This search finds the biaxial strain in the (001) plane for which the density of In4SbAs3 (P-43m) equals 5.65 g/cm³ within 0.01 g/cm³. Calculations: PBEsol, GPAW. Calculations exist for 0, +1, +2 and +3 % and for no other settings.

At +3 %, the first run gives 5.52 g/cm³. The value so far is too low. Since stretching a crystal usually lowers its density, the next setting is +1 %. It gives 5.61 g/cm³. A linear estimate from the last two runs points to about +0.1 %. We run the nearest setting, 0 %, and get 5.66 g/cm³. That is close enough to 5.65 g/cm³. The search stops after three runs.